Using PBEsol in ABINIT, I searched for the strain along [001] under uniaxial stress at which the calculated density of HfO2 (Pca2_1) equals 10.98 g/cm³ to within 0.01 g/cm³. Calculations can be carried out only at the following settings: -4.5, -3, -1.5 and 0 %.

I started the search at -1.5 %, which gave 10.79 g/cm³. Given that stretching a crystal usually lowers its density, and that the value so far was too low, the appropriate next setting was -3 %. At this setting I found 10.88 g/cm³. The last two runs, joined by a straight line, point to about -4.7 %. At -4.5 %, the closest available setting, I obtained 10.98 g/cm³. This lies within the tolerance around the target of 10.98 g/cm³, so I ended the search after three runs.

All runs described above are collected below in the order in which they were made.

```
strain (%),density (g/cm³)
-1.5,10.79
-3,10.88
-4.5,10.98
```